**Finding the biaxial strain in the (010) plane that gives AlCo (Cm) a chosen density**

We want to find the biaxial strain in the (010) plane at which AlCo (Cm) has a density of 6.05 g/cm³, within 0.01 g/cm³. To find it, we use calculations with PBEsol, carried out in GPAW. Calculations are available only at the following settings: -2, -1, 0, +1 and +2 %.

The first run, at −2 %, gives 6.18 g/cm³. The value so far is too high. Since stretching a crystal usually lowers its density, the next setting should lie on the side this indicates, so we try −1 %. It gives 6.11 g/cm³. If we draw a straight line through the last two results, it meets the target near −0.1 %. We run at 0 %, the closest setting available, and obtain 6.05 g/cm³. The result lies within the tolerance, so no further runs are needed.